Choice of the share of Ba replaced by Sr for a wanted lattice parameter a in Ba5Ta2Nb2O15 (P-3m1)

For Ba5Ta2Nb2O15 (P-3m1), a lattice parameter a of 5.8107 Å is wanted, within 0.0070 Å. The share of Ba replaced by Sr that gives it is found from r2SCAN calculations in the unnamed plane-wave code. The runs are limited to 0, 40, 60, 80 and 100 %.

The search is started at 80 %. The result is 5.6916 Å. The value is too low. Which way to go cannot be told from one run. A second run at 60 % gives 5.7255 Å. From a linear estimate, the target is expected near 10 %. So 0 % is used, as the closest setting. The result is 5.8079 Å. With this, the tolerance is met after three runs. No further runs are made.